PBEsol calculations in FLEUR MaX-R8.1 are used to find the share of P replaced by N at which the density of states near the Fermi level of ZrP (rock salt) equals 0.412 states/eV per atom to within 0.006 states/eV per atom. Runs are available at 0, 25, 50, 75 and 100 % and at no other settings.

Starting at 75 %, we get a result of 0.371 states/eV per atom. The result is too low, but a single run says nothing about which way to go. A second run at 100 % gives 0.307 states/eV per atom.

Fitting a straight line through the last two runs, we expect the target near 59 %. The closest setting available is 50 %, and there the result is 0.409 states/eV per atom. With this result inside the tolerance, we stop after three runs.

For reference, the runs are listed below in the order in which they were made.

| share replaced (%) | DOS within 0.4 eV of the Fermi level (states/eV per atom) |
|---|---|
| 75 | 0.371 |
| 100 | 0.307 |
| 50 | 0.409 |